Pressure needed for a chosen change in volume per atom in Fe2Ni3Pt3 (Cmmm)

Target: a change in volume per atom of -4.4 % for Fe2Ni3Pt3 (Cmmm), within 0.3 %. Setting: pressure. Method: PBE in VASP 6.6.1. For this, the options are 5, 10, 15 and 20 GPa, with nothing outside that list.

The first run, at 15 GPa, gives -6.0 %.

Since the result is below the target and one run cannot show the way, the next run is at 20 GPa. It comes out at -7.7 %.

Using a straight line through the two latest runs, the estimate is about 10.3 GPa. The nearest setting available is 10 GPa. Result: -4.3 %.

That falls within tolerance, which finishes the search in three runs.

Here are all the runs from above, in the order they were carried out.

| pressure (GPa) | change in volume (%) |
|---|---|
| 15 | -6.0 |
| 20 | -7.7 |
| 10 | -4.3 |